### How to find the pressure that gives TiAl6Ru3 (Amm2) a wanted lattice parameter c

Here we search for the pressure that gives TiAl6Ru3 (Amm2) a lattice parameter c of 14.263 Å, with a tolerance of 0.030 Å, by running PBEsol calculations in the unnamed plane-wave code. Runs are available at 0, 5, 10 and 20 GPa and at no other settings.

Starting at 0 GPa, the calculation returns 14.810 Å.
The result is too high, and pressure usually shortens the lattice parameters. Following that, we choose 5 GPa for the next run and obtain 14.641 Å.
A straight line through the last two runs reaches the target at about 16.2 GPa. The nearest available setting is 20 GPa, which gives 14.259 Å.
That is within the tolerance, and no further runs are needed.